Crystals that contain antimony selected by their band gap

The aim is to find, among 11 crystals that contain antimony, a crystal with a band gap of 3.23 eV, allowing 0.10 eV. Calculations with r2SCAN in VASP are done for one candidate after another. All calculations start from crystal structures that were first relaxed with PBE.

Each candidate's mean atomic mass, known beforehand, appears in the table below.

| candidate | structure | mean atomic mass (u) |
|---|---|---|
| SrSbBr | Fmmm | 96.43 |
| NaLiSb2F12 | R-3m | 31.34 |
| Ga2SbP | P-4m2 | 73.05 |
| Ta2SbAsO8 | Pnn2 | 57.21 |
| InB3Sb4 | Pmm2 | 79.29 |
| Sb2AsNF | C2/m | 70.29 |
| In4Sb2AsP | R3m | 101.09 |
| NiAgSb2 | P-3m1 | 102.52 |
| CuSbSO | R3m | 58.34 |
| LaSc2SbO6 | R32 | 44.66 |
| Ga6InSb7 | R3m | 98.96 |

The choice of candidates is guided by earlier results for crystals that contain antimony, in which a higher mean atomic mass usually came with a smaller band gap.

The first candidate is In4Sb2AsP, and its band gap comes out as 0.00 eV. This is too low, so a crystal with a lower mean atomic mass is chosen next: Ta2SbAsO8, with a mean atomic mass of 57.21 u. It gives 3.28 eV. That crystal meets the target within the tolerance, so the search concludes here, having taken two runs.